We want to find the pressure at which FeSe2 (Pnnm) has an isotopically pure lattice thermal conductivity at 300 K of 45.15 W/(m K), allowing a tolerance of 0.70 W/(m K). The calculations use PBEsol in VASP. The available settings for this search are 0, 2, 4 and 6 GPa, so the answer has to be taken from these alone.

At 4 GPa, the starting point, the result is 42.90 W/(m K). The first value is too low. A run at 6 GPa is needed to establish the direction, and it gives 46.57 W/(m K). No available setting meets the tolerance. The neighbouring settings 4 GPa and 6 GPa give results on either side of the target of 45.15 W/(m K), but neither is close enough. The closer of the two is 6 GPa, at 46.57 W/(m K). A straight line between the two results reaches the target at about 5.2 GPa.